### Which biaxial strain in the (001) plane gives CsAlO2 (Fd-3m) the volume per atom we want

The question is at which biaxial strain in the (001) plane the volume per atom of CsAlO2 (Fd-3m) reaches 16.795 Å³, within 0.020 Å³. I answer it with PBEsol calculations in GPAW. The available runs cover -1, 0, +1 and +2 %, with nothing in between.

I start at 0 % and get 16.908 Å³. So far the value comes out too high. I choose −1 % next because stretching a crystal usually gives it more volume, and it gives 16.794 Å³. It falls within the tolerance, which ends the search after two runs.